The task is to find the strain along [001] under uniaxial stress at which Ni5Pt (Cmmm) has a density of 11.585 g/cm³, to within 0.005 g/cm³. The answer is sought through MEAM calculations in LAMMPS 22 Jul 2025. The settings open to calculation are restricted to -2, -1, 0, +1 and +2 %.

The search begins at 0 %, which gives 11.638 g/cm³. Given that stretching a crystal usually lowers its density, a value that is too high points towards +1 %. The run at that setting gives 11.613 g/cm³. From the last two runs, a linear estimate puts the target at about +2.1 %. At +2 %, the nearest setting to this, the result is 11.588 g/cm³. The result meets the target within the tolerance, and the search stops here, after three runs.